The question is which of 11 crystals that contain sulfur has a density of 6.9 g/cm³, within 0.1 g/cm³. We calculate the density with PET-OMAD-S in UPET 0.3.1, one candidate at a time. The table gives the mean atomic mass for each candidate, which we have already.

| candidate | mean atomic mass (u) |
|---|---|
| CdSO4 (Pmn2_1) | 34.74 |
| CaMgS2 (P4/mmm) | 32.13 |
| Ba3Sc2S6 (I4/mmm) | 63.11 |
| MgCdS2 (R3m) | 50.21 |
| Mg6Cd2SeS7 (Cm) | 42.13 |
| NaY3TeSeS3 (P-6) | 65.83 |
| MgPb2SeS2 (P-3m1) | 96.97 |
| Mg4TeSe2S (Cm) | 51.85 |
| Mg5ZnSeS5 (P2) | 35.51 |
| InAgS2 (P3m1) | 71.70 |
| Mg2Al3InS8 (R-3m) | 35.78 |

We can lean on what is known for crystals that contain sulfur. There, those with a higher mean atomic mass have mostly shown a higher density, and this guides the choice.

First we calculate Mg5ZnSeS5. The result is 2.6 g/cm³. The value is below the target, so we move to InAgS2, with its higher mean atomic mass of 71.70 u. It gives 4.9 g/cm³. The result is below the target, so we pick a crystal with a higher mean atomic mass, namely MgPb2SeS2 at 96.97 u, and get 6.8 g/cm³. Since the result is within the tolerance of the target value, this is the crystal we wanted.